Targeting a given band gap within crystals that contain arsenic

The question is which of 9 crystals that contain arsenic has a band gap of 2.903 eV, within 0.090 eV. The band gap is calculated with mTASK in VASP, one candidate at a time. Geometries come from a separate, earlier relaxation with PBEsol.

The table gives the known mean atomic mass of every candidate.

\begin{tabular}{lrr}
\hline
candidate & structure & mean atomic mass (u) \\
\hline
Li2Mg2BiAs & P-4m2 & 57.73 \\
Zn3Al3AsP2S3 & Cm & 42.51 \\
Ga2AgAsSeS & C222\_1 & 72.21 \\
Ga2AgAsSe2 & I-4m2 & 80.03 \\
Zn4Ge2SnPbAs8 & C2 & 83.25 \\
Zn3Al3As2PS3 & Cm & 46.17 \\
Zn2GeSnAs4 & I-4 & 77.72 \\
Ga2AgAsS2 & I-4m2 & 64.39 \\
LiMgAs & half-Heusler & 35.39 \\
\hline
\end{tabular}

The choice is guided by earlier results for crystals that contain arsenic: in these, a higher mean atomic mass mostly comes with a smaller band gap.

Li2Mg2BiAs comes first and gives 1.749 eV. Since the result falls short of the target, the next choice is Zn3Al3AsP2S3, whose mean atomic mass of 42.51 u is lower. It yields 3.466 eV. A straight line through the last two results puts the target at a mean atomic mass of about 47.50 u. Of the remaining candidates, Zn3Al3As2PS3 comes nearest with 46.17 u and gives 3.214 eV. The results so far, read with the rule that directed the search, narrow the mean atomic mass of the wanted crystal to the range from 46.17 u to 57.73 u. No candidate not yet computed falls within it, so the search ends here after three runs. The best approach to the target of 2.903 eV was 3.214 eV, obtained for Zn3Al3As2PS3.